## Tuning the strain normal to the plane of SiC (P6_3mc) by biaxial strain in the (0001) plane

We searched for the biaxial strain in the (0001) plane that brings the strain normal to the plane of SiC (P6_3mc) to 0.14 % within 0.03 %, calculating each setting with PBE in VASP 6.6.1. The available runs are restricted to -1.5, -0.75, +0.75 and +1.5 %, and intermediate settings were not computed.

The search began at +0.75 %, where the value is -0.14 %. It is known that a crystal that is stretched in a plane usually gets thinner across it. As the value so far is too low, the search turned to -0.75 %, where the result was 0.15 %. With this the target of 0.14 % is met within the tolerance, and the search is complete. To reach exactly 0.14 %, the interpolated setting would be about -0.698 %.